Our aim is a density of 8.003 g/cm³ for ZrNb5CN5 (P3m1), within 0.006 g/cm³, by choosing the strain along [11-20] under uniaxial stress. We find the right setting through r2SCAN calculations done with VASP 6.6.1. For this question, results are available only for 0, +1, +2 and +3 %.

Our starting point is 0 %. There the result is 8.043 g/cm³.

We know that stretching a crystal usually lowers its density. With the current value too high, this points to +1 % as the next setting, and the run there gives 8.003 g/cm³.

This is within the tolerance, so the search ends here.